We want a crystal among 12 crystals that contain selenium whose shear modulus is 81.1 GPa to within 0.7 GPa. Each candidate is calculated separately with MACE-MPA-0 in MACE. Known volumes per atom from earlier calculations, one per candidate:

| candidate | volume per atom (Å³) |
|---|---|
| ZrSiSe (P4/nmm) | 18.566 |
| MnIn2AgSeS3 (Cm) | 25.821 |
| HfZnCu2Se4 (I-42m) | 23.672 |
| Zn3CdHg2Se3S3 (Cm) | 25.043 |
| Zn2SeS (P3m1) | 22.007 |
| HfMoTe2Se2 (P2/m) | 25.893 |
| Sn4Pb2Se3S3 (P2/m) | 27.292 |
| Hg6TeSe4S (P3m1) | 31.392 |
| Mn2BeSeS2 (P3m1) | 19.925 |
| CdPbSe2 (R-3m) | 26.654 |
| RbLaSeO (Pmm2) | 33.028 |
| CsAu3Se2 (P-3m1) | 33.951 |

Earlier calculations on crystals that contain selenium show volumes per atom and shear moduli mostly moving in opposite directions: a larger volume per atom tends to come with a lower shear modulus. The search relies on this.

Zn2SeS is calculated first and gives 28.9 GPa. The last result is below the target, so ZrSiSe follows, whose volume per atom of 18.566 Å³ is smaller. It yields 80.9 GPa. This crystal is the one that was looked for, so the search ends after two runs.